We search 9 crystals that contain gallium for a minimum optical phonon frequency of 158.36 cm⁻¹, within 3.00 cm⁻¹. One candidate is calculated at a time, with PBE in VASP.

Earlier calculations give the volume per atom of every candidate. The values are listed below.

```
candidate          volume per atom (Å³)
AlGa2In3P6 (P31m)                  23.6
TaGaC2 (R3m)                       13.7
Mg2Al3GaO8 (C2/m)                   9.8
GaN (wurtzite)                     11.8
GaBSbP (R3m)                       19.7
AlGaBiAs (Pmm2)                    28.2
Ga2BAsN4 (Pm)                      10.6
GaMoSi (P3_212)                    14.5
YScGaN3 (P3m1)                     12.0
```

The search relies on a rule for crystals that contain gallium. From earlier results, those with a larger volume per atom mostly show a lower minimum optical phonon frequency.

The search begins with TaGaC2, which gives 117.87 cm⁻¹. Below the target, so we move to a smaller volume per atom. Mg2Al3GaO8 has 9.8 Å³ and gives 158.11 cm⁻¹. This is the one that was looked for. The search stops after two runs.